Search for the share of Sr replaced by Ca that gives Sr2BrN (R-3m) the wanted entropy at 298 K

The aim is to find the share of Sr replaced by Ca at which Sr2BrN (R-3m) has an entropy at 298 K of 28.62 J/(K·mol of atoms) (within 0.30 J/(K·mol of atoms)), using PBEsol calculations carried out with VASP. Only the settings 0, 25, 50, 75 and 100 % were accessible in the calculations.

A value of 32.89 J/(K·mol of atoms) is obtained in the first run, at 50 %. Because the value is too high and one point alone gives no direction, the next run is placed at 25 %. It yields 34.08 J/(K·mol of atoms). Since the result moved the wrong way, 100 % is tried next, which lies on the other side and gives 28.64 J/(K·mol of atoms). With this value inside the tolerance, the search is complete.

All runs described above are listed below in the order in which they were made.

| share replaced (%) | entropy at 298 K (J/(K·mol of atoms)) |
|---|---|
| 50 | 32.89 |
| 25 | 34.08 |
| 100 | 28.64 |